Calculations with rev-vdW-DF2 in VASP were used to determine the pressure at which the volume per atom of Si3GeC2 (P3m1) reaches 13.52 Å³, within 0.04 Å³. No settings other than 0, 2, 4 and 6 GPa were considered in the calculations.

At 0 GPa, the first run yields 13.86 Å³.
The next run used 2 GPa, which gave 13.51 Å³. This setting was chosen on the side indicated by physics, since pressure lowers the volume per atom and the preceding value was too high.
The target 13.52 Å³ is thereby reached within the tolerance, and no further runs were made.
Interpolation between the runs places the exact value of 13.52 Å³ at about 1.94 GPa.